Strain along [1-100] under uniaxial stress as a means of fixing the transverse strain of WSe2 (P6_3/mmc)

The question is at which strain along [1-100] under uniaxial stress the transverse strain of WSe2 (P6_3/mmc) comes to -0.20 % to within 0.02 %. It is answered by calculations with GFN1-xTB in tblite. Only the settings -1.6, -0.8, +0.8 and +1.6 % are available for the calculations.

The first run is made at +0.8 % and gives -0.11 %.

At this stage the result is too high, and a crystal that is stretched in one direction usually shrinks across it. Setting +1.6 % is therefore run next. It gives -0.20 %.

This meets the target of -0.20 % within the tolerance, and the search stops here.